## Effective hole mass among crystals that contain aluminium

Out of 10 crystals that contain aluminium, which one has an effective hole mass of 0.280 mₑ (within 0.040 mₑ)? To find out, we calculated the effective hole mass for the candidates one after the other, using PBE in VASP 6.6.1.

Earlier calculations give us the band gap of each candidate, listed in the following table.

| candidate | structure | band gap (eV) |
|---|---|---|
| Al3GaIn2P3N3 | Cm | 0.831 |
| Y3Al3In2N8 | Pm | 0.943 |
| Ti2AlPt2P | R3m | 0.664 |
| Na2Al3AgO6 | C2/m | 2.034 |
| Al3GaIn2Sb6 | C2 | 0.319 |
| Al4SbAsP2 | Amm2 | 0.513 |
| ScAlGaN3 | I4mm | 0.837 |
| Ti2AlPd2P | R3m | 0.574 |
| AlIn2BN4 | I-42m | 0.793 |
| Al5In2As5P2 | R3m | 0.762 |

For crystals that contain aluminium, a larger band gap usually goes along with a larger effective hole mass, based on earlier results. This helped us choose the next candidate.

The first candidate is Al3GaIn2Sb6, and its effective hole mass comes out as 0.059 mₑ. This is lower than we want, so we went to Ti2AlPd2P, whose band gap of 0.574 eV is larger. We get 0.784 mₑ. From a straight line through the last two results, the target lies at a band gap of about 0.397 eV. The nearest candidate left is Al4SbAsP2, with 0.513 eV, giving 0.260 mₑ. This crystal fits the target of 0.280 mₑ, and the search ends after three runs.